For YbC6 (P6_3/mmc), the biaxial strain in the (0001) plane is varied until the density equals 5.976 g/cm³ within 0.010 g/cm³. Each run is a PBE+D4 calculation in VASP 6.6.1. The accessible settings are limited to -2.25, -1.5, -0.75 and 0 %.

Starting at 0 %, the calculation gives 5.762 g/cm³. The current value is too low. Since stretching a crystal usually lowers its density, the next run uses −0.75 %. It gives 5.837 g/cm³.

Drawing a straight line through the last two points puts the target near −2.14 %. The run at −2.25 %, the closest available setting, gives 5.982 g/cm³. This satisfies the tolerance, so no further runs are needed. Total: three runs.